Candidates for a target density among crystals that contain molybdenum

Question: which of 11 crystals that contain molybdenum has a density of 6.9 g/cm³, within 0.3 g/cm³? The density is calculated with PBE in VASP 6.6.1, one candidate at a time. Candidates and their known mean atomic mass:

```
candidate   structure  mean atomic mass (u)
W2MoSi5Ge          Cm                    75
NbMoN2           Pnnm                    54
MoAs2            C2/m                    82
NbW2Mo3          Cmm2                   125
Cs2LiMoF6       Fm-3m                    48
Ti4Mo2BN        P-3m1                    51
W4MoN5           Amm2                    90
Ni4WMo3         P-6m2                    88
MgMo2P2O10         P1                    29
Hf2WMoO10          Cm                    57
TiTa2MoSi8       Pmm2                    61
```

For crystals that contain molybdenum, earlier results indicate that the density is mostly higher when the mean atomic mass is higher. This is used to select candidates. Starting with NbW2Mo3 gives 12.7 g/cm³. This is too high, so a crystal with a lower mean atomic mass is next: W2MoSi5Ge, with a mean atomic mass of 75 u. It gives 9.0 g/cm³. A straight line through the previous two results gives a mean atomic mass of about 47 u for the target. Next is Cs2LiMoF6 (48 u), the nearest remaining, with 4.7 g/cm³. From the last two results, a linear estimate places the target at a mean atomic mass of about 62 u. The candidate nearest to this is TiTa2MoSi8, with a mean atomic mass of 61 u. It gives 6.9 g/cm³. This is within the tolerance of the target, so this crystal is the one sought.